# Finding the strain along [111] under uniaxial stress that gives GaP (zinc blende) a chosen transverse strain

At which strain along [111] under uniaxial stress does the transverse strain of GaP (zinc blende) come to 0.22 %, within 0.04 %? The following runs with LDA in GPAW settle this. Runs are limited to -2, -1, +1 and +2 %, and no other setting can be chosen.

We start at +1 % and obtain -0.20 %. The current value is too low. Since a crystal that is stretched in one direction usually shrinks across it, the next setting has to lie on the side that corrects this, which is -2 %. It gives 0.43 %.

A linear estimate based on the last two runs points to about -1.0 %. At -1 %, the closest setting available, we obtain 0.21 %. The result is within the tolerance, which ends the search.